Finding the pressure at which TaNbC2 (P-6m2) has the required density

PET-OMAD-S calculations in UPET are used to find at which pressure the density of TaNbC2 (P-6m2) equals 10.3 g/cm³, within 0.1 g/cm³. Calculations can be carried out only at the following settings: 0, 5, 10 and 20 GPa.

At 0 GPa, the first run gives 9.6 g/cm³. Physically, pressure raises the density. The value so far being too low, the next run uses 10 GPa and produces 9.9 g/cm³.

Drawing a straight line through the last two results points to about 23.3 GPa. At 20 GPa, the nearest setting available, the result is 10.3 g/cm³. That result lies within the tolerance, so the search stops here after three runs.